Which of these 10 crystals of space group P3m1 has a minimum optical phonon frequency of 107 cm⁻¹, to within 4 cm⁻¹? We work through them one at a time with PET-OMat-S in UPET.

The following table collects the bulk modulus of the candidates from earlier calculations.

| candidate | bulk modulus (GPa) |
|---|---|
| V3Ga2WC2 | 175 |
| MgGeN2 | 125 |
| ZrHf2C2N | 236 |
| Mg2ZnCdTe4 | 36 |
| NiAg2Sn | 80 |
| SnPbSbN | 38 |
| HfSi3C4 | 179 |
| Mg4SiSn3As8 | 43 |
| Cu6TeS5 | 76 |
| Ti2Mo2CN3 | 285 |

Earlier results tell us that for crystals of space group P3m1, the minimum optical phonon frequency is mostly higher when the bulk modulus is higher. That guides the choice here.

First up is Mg2ZnCdTe4, with a result of 25 cm⁻¹. Since we fell short, we look for a higher bulk modulus. HfSi3C4, at 179 GPa, gives 75 cm⁻¹. Drawing a straight line through the last two points, we expect the target near a bulk modulus of 271 GPa. So we take Ti2Mo2CN3 (285 GPa) and get 108 cm⁻¹. This is within the tolerance, so the search ends with this crystal after three runs.